For ZnPdRuPb (P4mm), the biaxial strain in the (001) plane is sought that gives a mean nearest-neighbour distance of 2.696 Å, with a tolerance of 0.002 Å. All runs use r2SCAN+rVV10 in the unnamed plane-wave code. Calculations can be carried out at the following settings only: -1.6, -0.8, 0, +0.8 and +1.6 %.

Run 1, at 0 %, gives 2.707 Å.
The current result is too high. It is known that stretching a crystal usually moves its atoms apart, so the search moves to -1.6 %, where the value is 2.687 Å.
Drawing a straight line through the two latest results puts the target near -0.88 %, so the next run is at -0.8 %. It gives 2.697 Å.
With this result inside the tolerance, the search is concluded.